Which of the crystals that contain boron has the volume per atom we are after?

Which of 14 crystals that contain boron has a volume per atom of 47.64 Å³, to within 0.60 Å³? We calculate the volume per atom for one candidate at a time, using PBE in the unnamed code. For every candidate we already know the mean atomic mass, as shown in the following table.

```
candidate          structure  mean atomic mass (u)
BF                      Cmme                    15
SiB6                    P6mm                    13
B5C2                    R-3m                    11
BP2                 fluorite                    24
Cs2B            antifluorite                    92
PdB4                   P-6m2                    30
Al3BN2                  R-3m                    20
B2As             cubic Laves                    32
PdRu2B4               P4/mmm                    50
AlInTl2B4Sb4P4            P1                    75
Al2B2As               P4/mmm                    30
CaB6                  P4/mmm                    15
AlB2N3                I4/mmm                    15
InB3              Cu3Au type                    37
```

For crystals that contain boron, earlier results suggest that the volume per atom is mostly larger where the mean atomic mass is higher. This is our guide in choosing the next candidate. Our first calculation is for PdRu2B4, and it gives 15.94 Å³. The result is below the target, so the next candidate should have a higher mean atomic mass. We choose Cs2B, with 92 u, and get 47.76 Å³. This is within the tolerance, so this crystal is the one we were looking for.